Out of 10 crystals of space group R3, the search looks for one with a minimum direct gap of 4.714 eV ± 0.100 eV. Each candidate is calculated in turn with LAK in VASP. All calculations start from structures previously relaxed with PBEsol. The mean atomic mass of each candidate is already known and is listed below.

| candidate | mean atomic mass (u) |
|---|---|
| Li2TaVO6 | 34 |
| Na2HfMoO6 | 42 |
| Y2ScBiO6 | 53 |
| Li7SbO6 | 19 |
| Li2TaSbO6 | 41 |
| KLiBi2O6 | 56 |
| Al3GaO6 | 25 |
| MgZn5Te6 | 93 |
| Mg2HfSnO6 | 44 |
| Mg2SiSnO6 | 29 |

The search draws on a tendency seen in earlier results for crystals of space group R3, where those with a higher mean atomic mass mostly have a smaller minimum direct gap.

The search starts with MgZn5Te6, which gives 2.162 eV.

This result is too low. A crystal with a lower mean atomic mass is therefore next. This is KLiBi2O6, with a mean atomic mass of 56 u. It gives 0.488 eV.

Contrary to the tendency assumed, KLiBi2O6 gives a result further from the target. Other factors besides the mean atomic mass evidently play a part. Since the result is below target, Al3GaO6 is chosen for its lower mean atomic mass of 25 u. It gives 6.079 eV.

On a straight line through the last two points, the target corresponds to a mean atomic mass of approximately 33 u. The nearest remaining crystal, Li2TaVO6 (34 u), gives 2.916 eV.

The straight line through the two most recent results reaches the target at a mean atomic mass of about 29 u. Mg2SiSnO6, whose mean atomic mass of 29 u is nearest, yields 4.733 eV.

The result is close enough to 4.714 eV, so this is the crystal that was looked for. The search took five runs.